At which pressure does the volume per atom of Rh (fcc) reach 13.25 Å³, within 0.04 Å³? Calculations with PET-MAD-S 1.6 in UPET answer this. Runs can be performed at 0, 5, 10 and 15 GPa and at no other setting.

The first run, at 0 GPa, gives 13.75 Å³.

With the value too high and given that pressure lowers the volume per atom, the next run uses 5 GPa. It gives 13.48 Å³.

A straight line through the last two runs reaches the target at about 9.3 GPa. The nearest available setting, 10 GPa, gives 13.23 Å³.

The result is within the tolerance, so the search stops here, after three runs.